**Solution: choosing among films that contain cadmium by ionisation energy**

Out of 10 films that contain cadmium, we want the one with an ionisation energy of 10.13 eV, within 0.05 eV. Calculations use PBE0@PBE in GPAW 26.7.0 and treat one candidate at a time. We did not relax the structures again, since they had already been relaxed with PBE. Previous calculations have already given the band gap of all candidates, summarised below.

```
candidate           crystal structure    film  band gap (eV)
CdSn2O3(100)                     C2/m  13.7 Å          2.684
ZnCd3Te2Se2(11-20)               P3m1  11.1 Å          2.584
CdSe2(001)                       Pa-3  13.5 Å          2.083
ZnCd2Te2S(010)                     Cm   6.6 Å          3.128
MgZnCd2Te4(010)                    Cm   4.6 Å          3.624
MgZnCdTe3(11-20)                 P3m1   4.5 Å          3.763
Cd3TeSeS(100)                    Imm2   8.9 Å          2.554
MgCd2O3(10-10)                  P-3m1   5.6 Å          2.552
CaCdF4(101)                    P4/mmm  12.7 Å          7.026
CdS(10-10)                   wurtzite   7.3 Å          3.209
```

Previous results for films that contain cadmium indicate that the ionisation energy is mostly higher when the band gap is larger. That helps us choose among the candidates. Our first candidate, Cd3TeSeS(100), gives 6.33 eV. With the value too low, the next choice is CaCdF4(101), which has a larger band gap of 7.026 eV and gives 10.13 eV. So this is the crystal we were looking for.